**Al2O3 (C2/m): adjusting the strain along [010] under uniaxial stress to set the transverse strain**

To find the strain along [010] under uniaxial stress at which Al2O3 (C2/m) has a transverse strain of −0.20 % (within 0.04 %), I ran rigid-ion Morse calculations in LAMMPS. We can run the calculations at -1.6, -0.8, +0.8 and +1.6 % and at no other setting.

At +1.6 %, the first calculation gives −0.43 %. So far the value is too low. The next setting follows from the fact that a crystal that is stretched in one direction usually shrinks across it, which points to −0.8 %. Its result is 0.23 %. The straight line through the two most recent points crosses the target at about +0.76 %. Running at +0.8 %, the nearest option, gives −0.21 %. The value is acceptably close to −0.20 %, so no further runs are needed.